The aim is to find which of 8 crystals of space group Imma has a band gap of 1.712 eV, within 0.200 eV. The band gap is calculated for one candidate at a time with HSE06@PBE in GPAW 26.7.0. Before these calculations, the structures were relaxed with a different method, PBEsol. Each candidate's mean atomic mass is known in advance and is given in the following table.

| candidate | mean atomic mass (u) |
|---|---|
| Zr2HfN4 | 59.6 |
| SrCaF4 | 33.9 |
| Ge2SiN4 | 32.8 |
| LaAlO3 | 42.8 |
| SnO2 | 50.2 |
| Nb2ZnCdO7 | 43.2 |
| MgZnGeO4 | 32.3 |
| Cd2SnO4 | 58.2 |

The choice was guided by earlier results for crystals of space group Imma, among which those with a higher mean atomic mass mostly have a smaller band gap.

1. The first calculation, for MgZnGeO4, gives 3.730 eV.
2. The value lies above the target. The next candidate, LaAlO3, has a higher mean atomic mass of 42.8 u and gives 5.592 eV.
3. LaAlO3 moves the result away from the target instead of closer, so other factors besides the mean atomic mass matter. The search goes on. Since the value is too high, the next candidate is Zr2HfN4, with a higher mean atomic mass of 59.6 u. Its result is 1.817 eV.

The search stopped here, since this crystal gives the required value within the tolerance.